The task was to find the biaxial strain in the (100) plane at which the minimum direct gap of HfPtS4 (P2/m) reached 0.86 eV, within 0.01 eV. This was determined with revPBE calculations in GPAW. Structural relaxation had been done separately, with rev-vdW-DF2. Runs were restricted to -3.6, -2.4, -1.2 and 0 %.

The first run, at 0 %, gave 0.96 eV.
The initial setting was at one end of the range, and the result was too high. All remaining candidates lay on one side of it. The next run used -2.4 % and gave 0.86 eV.
That value lay within the tolerance, and the search was closed.